At which biaxial strain in the (001) plane does Ga5As4P (I-4) reach a density of 4.79 g/cm³, within 0.01 g/cm³? I worked this out with PBE calculations in ABINIT. Keep in mind that the calculations can only be done at -1.5, -0.75, 0, +0.75 and +1.5 %.

First I tried 0 % and got 4.88 g/cm³.
With the current value too high, and given that stretching a crystal usually lowers its density, the sensible next step was +1.5 %. It produced 4.80 g/cm³.
With that, the target of 4.79 g/cm³ is met within the tolerance, and the search is done.